## Dependence of the density of Fe2Se3O9 (P6_3/m) on strain along [0001] under uniaxial stress

The question was at which strain along [0001] under uniaxial stress the density of Fe2Se3O9 (P6_3/m) comes to 4.067 g/cm³, within 0.006 g/cm³. We answered it with PBEsol calculations in GPAW 26.7.0. The calculations are limited to -1.5, 0, +1.5 and +3 %.

At 0 %, the first calculation gave 4.137 g/cm³. So far the result is too high. It is known that stretching a crystal usually lowers its density. The search therefore moves to +1.5 %. There the value is 4.102 g/cm³. A linear estimate from the last two runs places the target near +3.0 %. We used the nearest available setting, +3 %, and obtained 4.065 g/cm³. This lies within the tolerance of the target value. No further runs are needed.

A complete record of the runs, in the order in which they were made, is given in the table below.

| strain (%) | density (g/cm³) |
|---|---|
| 0 | 4.137 |
| 1.5 | 4.102 |
| 3 | 4.065 |